Matching a minimum direct gap within crystals of space group R-3m

Target: a minimum direct gap of 1.074 eV ± 0.100 eV, among 10 crystals of space group R-3m. Each minimum direct gap is calculated individually with PBEsol in Quantum ESPRESSO.

Earlier calculations give the following values of formation energy for the candidates.

```
candidate,formation energy (eV/atom)
Pb5Se4S,-0.544
Zr3TiO8,-3.325
NaInCl4,-1.243
CaMgS2,-1.840
LiSbS2,-0.705
YSc2InN4,-1.442
RbLaSe2,-1.782
KLaO2,-2.700
RbYS2,-1.926
PtSn3S8,-0.451
```

Earlier results for crystals of space group R-3m show that those with a higher formation energy mostly have a smaller minimum direct gap. This guides the choice of the next candidate. The search begins with KLaO2, whose minimum direct gap is 3.750 eV. The result is above the target. We move to a higher formation energy and try Pb5Se4S (-0.544 eV/atom), which gives 0.168 eV. From a linear estimate, the target lies at a formation energy of about -1.089 eV/atom. Among the candidates left, NaInCl4 is closest with -1.243 eV/atom, giving 2.371 eV. A linear estimate from the last two results points to a formation energy near -0.831 eV/atom. The closest remaining candidate is LiSbS2, at -0.705 eV/atom, with a result of 0.894 eV. The search was aimed at 1.074 eV and is now closed without a result. Going by the results and the rule used to pick candidates, the formation energy should lie between -1.243 eV/atom and -0.705 eV/atom. No untried candidate sits in that interval. The best approach came from LiSbS2, with 0.894 eV.